# Adjustment of share of Tl replaced by Ga for a prescribed volume per atom of LaMgTl (P-62m)

Calculations with PBE in Quantum ESPRESSO 7.5 were used to determine the share of Tl replaced by Ga at which the volume per atom of LaMgTl (P-62m) reaches 25.8 Å³, within 0.2 Å³. No settings other than 0, 33.3, 66.7 and 100 % were considered in the calculations.

The value obtained in the first run, at 0 %, is 29.0 Å³. The extreme setting used first gave too high a value. Consequently, only the settings on one side were left to be tried, and the run with 66.7 % followed, yielding 26.9 Å³. Continuing in the same direction, a run at 100 % is made, as the last step fell short. It yields 25.7 Å³. This value lies within the tolerance, so the search was concluded after three runs. An interpolation between the runs gives about 97.2 % for exactly 25.8 Å³.